The aim is to determine the pressure for which Ba2TaBiO6 (R-3) attains a density of 7.96 g/cm³, within a tolerance of 0.03 g/cm³. The calculations are carried out in the chgnet package with CHGNet 0.3.0. Calculations are available only at the following settings: 0, 3, 6, 9 and 12 GPa.

Starting at 12 GPa, the value obtained is 8.42 g/cm³. So far the result is too high. It is known that pressure raises the density. The search therefore moves to 6 GPa, which yields 8.13 g/cm³. Linear estimation from the two latest results suggests a setting of about 2.5 GPa. The nearest one available, 3 GPa, returns 7.94 g/cm³. With this result inside the tolerance, the search is complete after three runs.